Here we look for a crystal with a formation energy of -0.401 eV/atom, within 0.030 eV/atom, among 12 crystals of space group Cm that contain sulfur. One candidate at a time is calculated with PBEsol using Quantum ESPRESSO.

Before starting, here is the mean atomic mass of each candidate, which is already known.

| candidate | mean atomic mass (u) |
|---|---|
| Al2Se2S | 48.8 |
| MnHgS2 | 79.9 |
| Bi4Te3S3 | 131.5 |
| HfTi3S8 | 48.2 |
| Cd5PbTeS5 | 88.1 |
| MgPb3Se2S2 | 108.5 |
| TaNb2VS10 | 52.7 |
| ScAl2InS6 | 40.6 |
| Hg10TeSe8S | 139.9 |
| Pt4Se3S5 | 98.1 |
| Tl3AsSe2S | 125.4 |
| ZnHg3Se2S2 | 111.2 |

Earlier results for crystals of space group Cm that contain sulfur show that those with a higher mean atomic mass mostly have a higher formation energy. We can use this to guide the choice.

As a first try, Tl3AsSe2S gives -0.268 eV/atom.

The value lies above the target. A crystal with a lower mean atomic mass is therefore next: ZnHg3Se2S2, whose mean atomic mass is 111.2 u. It gives -0.299 eV/atom.

Next, we draw a straight line through the last two results. It meets the target near a mean atomic mass of 64.5 u, so we take TaNb2VS10, the closest remaining candidate at 52.7 u, and get -0.591 eV/atom.

Using a straight line through the two latest results, the estimate is a mean atomic mass of about 90.8 u. Of the candidates left, Cd5PbTeS5 (88.1 u) is closest, and its result is -0.503 eV/atom.

This is too low, so a crystal with a higher mean atomic mass is taken next: Pt4Se3S5, with 98.1 u. It gives -0.409 eV/atom.

Here we have found the crystal we wanted, after five runs.